Which of 11 zirconium-doped crystals that contain oxygen has a change in volume per atom of -1.214 %, to within 0.100 %? To answer this, the change in volume per atom is calculated candidate by candidate with PET-OMat-S+D3(BJ), using UPET.

Values of the distance to the site's neighbours from earlier calculations are available for all candidates and are listed below.

```
candidate  crystal structure                      defect  mean distance to neighbours (Å)
LuYO3                   P3m1  Zr-doped, cell of 30 atoms                             2.21
K2NbBiO6               Fm-3m  Zr-doped, cell of 40 atoms                             2.11
TaSbO5                    Pm  Zr-doped, cell of 28 atoms                             2.08
Ta2O5                   Pbam  Zr-doped, cell of 28 atoms                             2.03
ScIn3O6                   R3  Zr-doped, cell of 40 atoms                             2.13
Ga2O3                   C2/m  Zr-doped, cell of 30 atoms                             1.96
GaInO3                   R32  Zr-doped, cell of 40 atoms                             2.13
LiNbO3                   R-3  Zr-doped, cell of 40 atoms                             2.11
LaAlO3                  Imma  Zr-doped, cell of 40 atoms                             2.59
Hf3TiO8                I-42m  Zr-doped, cell of 24 atoms                             2.06
HfTiO4                 I-4m2  Zr-doped, cell of 30 atoms                             2.08
```

Among zirconium-doped crystals that contain oxygen, a larger distance to the site's neighbours has in earlier results mostly gone together with a smaller change in volume per atom. The search uses this to decide which candidate to try. The calculation for Zr-doped ScIn3O6, the first candidate, yields 0.468 %. Because the last result is too high, we move to Zr-doped LuYO3, whose distance to the site's neighbours of 2.21 Å is larger. The calculation yields -1.261 %. The calculation for Zr-doped LuYO3 gives -1.261 %, which is within the tolerance, so the search is complete after two runs.